This protocol describes a search through 12 crystals of space group I-4m2 for a maximum zone-centre phonon frequency without LO shift of 659 cm⁻¹, within 10 cm⁻¹. The candidates are calculated one by one with UPET 0.3.1 at the PET-OMAD-S level.

The table below lists the bulk modulus of each candidate, known from earlier calculations.

```
candidate,bulk modulus (GPa)
AlGa2As2P,69.23
GaIn4As4N,65.96
AlCu2IN2,132.61
GaIn4As5,53.62
In3AsP2,61.40
TiTa2NbC4,281.17
SrCuPdGe2,80.08
AlIn6As7,55.19
Ge4SnPb,48.76
Al2Ga2InAs5,62.88
Hg5Se2S3,53.94
Al3Ga2In2As7,62.12
```

To guide the choice, we rely on a trend seen in earlier results for crystals of space group I-4m2: where the bulk modulus is higher, the maximum zone-centre phonon frequency without LO shift is mostly higher as well.

1. The first calculation, for SrCuPdGe2, gives 214 cm⁻¹.
2. The value falls short of the target. A candidate with a higher bulk modulus is TiTa2NbC4 (281.17 GPa), and its result is 658 cm⁻¹.

This crystal is therefore the one we were looking for, and the search ends after two runs.